The aim is a mean nearest-neighbour distance of 2.546 Å for ZrHf2TiSi4 (Pm), within 0.003 Å, and the setting to vary is the biaxial strain in the (001) plane. Each run is a PBEsol calculation in VASP 6.6.1. I can only run the calculation at 0, +1.5, +3 and +4.5 %, so I will restrict the search to these settings.

To start, I take +1.5 % and get 2.569 Å. The value so far is too high. Since stretching a crystal usually moves its atoms apart, I move to 0 %, which gives 2.546 Å. That is within the tolerance, so I stop here.